Calculations with PBE in VASP 6.6.1 are used to locate the biaxial strain in the (11-20) plane at which LuYO3 (R32) has a density of 7.25 g/cm³, within 0.02 g/cm³. Calculations are available only at -2, -1, 0, +1 and +2 %.

The initial run is made at 0 % and gives 7.19 g/cm³. So far the value is too low. It is known that stretching a crystal usually lowers its density. The next run accordingly used -1 % and obtained 7.28 g/cm³. No available setting meets the tolerance. The results for -1 % and 0 %, which are neighbours, bracket the target of 7.25 g/cm³ without reaching it. Of the two, -1 % comes closest at 7.28 g/cm³. Linear interpolation places the target at about -0.7 %.